The aim here is to find the pressure that gives InAlN2 (P-6m2) a lattice parameter c of 4.6420 Å within 0.0100 Å. All calculations were done with PBE in Quantum ESPRESSO. Only 0, 4, 8 and 16 GPa can be used as settings.

Starting at 0 GPa, I obtain 4.6684 Å. The value so far is too high. Since pressure usually shortens the lattice parameters, I moved to 8 GPa, which gave 4.5559 Å. Since the results at 0 GPa and 8 GPa bracket the target, the next run was at 4 GPa, between the two. It yields 4.6065 Å. The neighbouring settings 0 GPa and 4 GPa give results on either side of the target of 4.6420 Å, and no setting between them is available. Neither result lies within the tolerance. The closest is 0 GPa, with 4.6684 Å, and a straight line through both results meets the target near 1.7 GPa.